Calculations with SevenNet-0 in SevenNet are used to find the biaxial strain in the (001) plane at which the strain normal to the plane of FePt (P4/mmm) comes to -0.8 %, allowing a deviation of 0.1 %. It should be understood that results can be obtained solely at -1.6, -0.8, +0.8 and +1.6 %.

Starting at -1.6 %, one obtains 1.3 %. The value obtained so far is too high. Since a crystal that is stretched in a plane usually gets thinner across it, the next run is made at -0.8 %, which gives 0.7 %. Proceeding further in the same direction, the next run is made at +1.6 %. It gives -1.6 %. On a linear estimate from the preceding two runs, the target should be met near +0.77 %. The next run is at +0.8 %, the nearest setting available, and gives -0.8 %. The result is thus close enough to the target, and the search is complete after four runs.